Target: an ionisation energy of 8.1 eV, within 0.1 eV. Candidates: 9 films with (100) faces. Method: LAK in VASP, one calculation per candidate. The structures used here had been relaxed beforehand with a different method, PBEsol. From previous calculations, the band gap of every candidate is known. The table lists them.

```
candidate           crystal structure                     film  band gap (eV)
TiO2(100)                    P4_2/mnm                   13.8 Å          2.736
AlIn2P3(100)                    I-4m2                    8.1 Å          1.796
NaNO2(100)                       Imm2                    5.3 Å          2.720
GaInAs2(100)                   Pmn2_1                    4.2 Å          1.891
Al2Ga2SbP2Cl3(100)                  –  10 Å, Sb at the surface          1.774
SiGeO4(100)                      P2_1                    4.4 Å          5.070
Ag2GeS3(100)                   Cmc2_1                   11.7 Å          1.706
AlGa2SbAs2(100)                  Imm2                    8.3 Å          1.126
HfWO4(100)                       P2_1                    9.8 Å          0.483
```

Earlier results for films with (100) faces show that those with a larger band gap mostly have a higher ionisation energy, which helps guide the choice. For the first candidate, AlIn2P3(100), the calculated ionisation energy is 5.7 eV. The result is below the target. Moving to a larger band gap, we try TiO2(100) (2.736 eV), which gives 8.1 eV. That is a match, which ends the search after two runs.